Matching a desired maximum zone-centre phonon frequency without LO shift within crystals that contain calcium

Calculations with PET-OMat-S in UPET 0.3.1 were performed for one candidate at a time, in order to identify among 13 crystals that contain calcium one whose maximum zone-centre phonon frequency without LO shift is 1151 cm⁻¹, within 40 cm⁻¹.

Earlier calculations have provided the mean nearest-neighbour distance for each candidate. These values are given below.

```json
[
  {"candidate": "CaPd4O8 (R-3m)", "mean nearest-neighbour distance (Å)": 2.08},
  {"candidate": "CaCd2S3 (Cmmm)", "mean nearest-neighbour distance (Å)": 2.61},
  {"candidate": "Ca3Hf3Al2C2 (P-4m2)", "mean nearest-neighbour distance (Å)": 2.49},
  {"candidate": "CaTlF3 (cubic perovskite)", "mean nearest-neighbour distance (Å)": 2.44},
  {"candidate": "Ca3Ag3BiP2 (P-6)", "mean nearest-neighbour distance (Å)": 2.85},
  {"candidate": "CaCrB2O6 (R-3)", "mean nearest-neighbour distance (Å)": 1.54},
  {"candidate": "CaPbTe2 (R-3m)", "mean nearest-neighbour distance (Å)": 3.23},
  {"candidate": "CaFe2As2 (I4/mmm)", "mean nearest-neighbour distance (Å)": 2.49},
  {"candidate": "Ca2VSbO6 (I4/m)", "mean nearest-neighbour distance (Å)": 2.09},
  {"candidate": "CaZrNi6B (P4mm)", "mean nearest-neighbour distance (Å)": 2.34},
  {"candidate": "Ca3VSbO7 (I4mm)", "mean nearest-neighbour distance (Å)": 2.06},
  {"candidate": "Ca2CuI2Cl4 (I4/mmm)", "mean nearest-neighbour distance (Å)": 2.59},
  {"candidate": "CaGaGeH (P3m1)", "mean nearest-neighbour distance (Å)": 2.11}
]
```

Earlier results for crystals that contain calcium show that those with a larger mean nearest-neighbour distance mostly have a lower maximum zone-centre phonon frequency without LO shift. This relation was used to guide the choice of candidates.

1. First, CaPbTe2 was calculated, yielding a maximum zone-centre phonon frequency without LO shift of 168 cm⁻¹.
2. As the value fell short of the target, Ca3VSbO7, whose mean nearest-neighbour distance is smaller at 2.06 Å, was calculated next and gave 739 cm⁻¹.
3. Too low a result led to the choice of a crystal with a smaller mean nearest-neighbour distance, namely CaCrB2O6 (1.54 Å), which yielded 1154 cm⁻¹.

The search was accordingly concluded, this crystal being the one that was looked for.